For Ba2Zr3PbO9 (P4/mmm), we search for the pressure that gives a minimum direct gap of 3.385 eV within 0.008 eV, using PBEsol in VASP 6.6.1. The data set contains runs at 0, 2.5, 5, 7.5 and 10 GPa only.

Starting at 10 GPa, the calculation gives 3.546 eV.

A value that is too high at the outermost setting leaves only one direction open. The search therefore tries 5 GPa next and obtains 3.512 eV.

The result approaches the target but stops short, so we push on to 2.5 GPa and get 3.453 eV.

From a linear estimate through the last two points, the target lies near -0.4 GPa. We take 0 GPa, the nearest setting, and get 3.390 eV.

With this result inside the tolerance, the search is complete.